# GaInTe2 (I222): density against strain along [100] under uniaxial stress

At which strain along [100] under uniaxial stress does the density of GaInTe2 (I222) come to 5.84 g/cm³? The answer is found by calculations with PBE in GPAW. A deviation of up to 0.01 g/cm³ is accepted. Runs are possible only at the following settings: -1, 0, +1 and +2 %.

A first calculation is made at 0 %. It returns 5.90 g/cm³. The current value is too high. It is known that stretching a crystal usually lowers its density. The search therefore moves to +1 %, which gives 5.88 g/cm³.

The last step went in the right direction but not far enough. The next run goes further, to +2 %. It gives 5.85 g/cm³. The result matches the target of 5.84 g/cm³ within the tolerance. No further runs are needed.

Each run of the workflow has one row in the table below. The rows keep the order of the runs.

```
strain (%)  density (g/cm³)
0                      5.90
1                      5.88
2                      5.85
```